Among 11 crystals of four elements, one is sought whose effective electron mass lies within 0.05 mₑ of 0.20 mₑ. Each candidate is calculated in turn with r2SCAN in GPAW. No relaxation was performed at this stage. The structures had already been relaxed with PBEsol.

For each candidate, the minimum direct gap is already available from previous calculations, as follows.

| candidate | structure | minimum direct gap (eV) |
|---|---|---|
| Al2GaIn3P6 | P3m1 | 1.24 |
| ZrTiPb2O6 | R3m | 3.14 |
| AlGa2InSb4 | Pm | 0.69 |
| Sr2ZrHfO6 | P4/m | 4.22 |
| Sr2HfTiO6 | P4/m | 3.20 |
| CsTiTlBr6 | P3m1 | 1.81 |
| CuTeCN | R3m | 1.77 |
| CuCNO | R3m | 2.42 |
| K3Li3AsP | R3m | 1.74 |
| Ga2InAsP2 | P3m1 | 1.19 |
| CsRbGe2Cl6 | Pm | 4.05 |

Earlier results for crystals of four elements show that those with a larger minimum direct gap mostly have a larger effective electron mass. This guides the choice of candidates. First to be calculated is AlGa2InSb4, with 0.04 mₑ. Below target. Next: Al2GaIn3P6, larger minimum direct gap (1.24 eV). Result: 0.17 mₑ. This crystal is therefore the one sought, and no further candidates are examined.